Aim of these runs: find the strain along [001] under uniaxial stress at which the density of states near the Fermi level of Ca2AgSn (Amm2) comes to 0.57 states/eV per atom within 0.01 states/eV per atom. Method: PBE, program: SIESTA. Runs are possible at -2.4, -1.6, -0.8 and 0 % only, so I have to work with those points.

Starting point: 0 %, giving 0.48 states/eV per atom. The first run already sat at an end of the available settings and gave a value that is too low. Only one direction is left to try. I took -0.8 %, which gives 0.50 states/eV per atom. The step went the right way but fell short. At -1.6 %, further on, I get 0.52 states/eV per atom. Still short of the target in the same direction, so next is -2.4 %. Result: 0.56 states/eV per atom. That is within the tolerance, so I stop here after four runs.